# On the choice of pressure for a specified lattice parameter a in TiAl3 (I4/mmm)

For TiAl3 (I4/mmm), the pressure is sought at which the lattice parameter a equals 3.7562 Å within a tolerance of 0.0030 Å. The calculations use PET-OMAD-S in UPET. At settings other than 0, 1.5, 3, 4.5 and 6 GPa, no runs could be done.

The first run, at 0 GPa, gives 3.8185 Å. It is known that pressure usually shortens the lattice parameters. With the current value too high, the search therefore moves to 1.5 GPa, where the result is 3.8006 Å. The last step went in the right direction but not far enough. The next run is at 3 GPa, further along, and gives 3.7843 Å. A linear estimate from the last two results places the target near 5.6 GPa. The run is made at 6 GPa, the closest available setting, and yields 3.7543 Å. The result therefore agrees with the target of 3.7562 Å within the tolerance, and no further run is needed.

The runs described above are listed below in the order in which they were carried out.

| pressure (GPa) | a (Å) |
|---|---|
| 0 | 3.8185 |
| 1.5 | 3.8006 |
| 3 | 3.7843 |
| 6 | 3.7543 |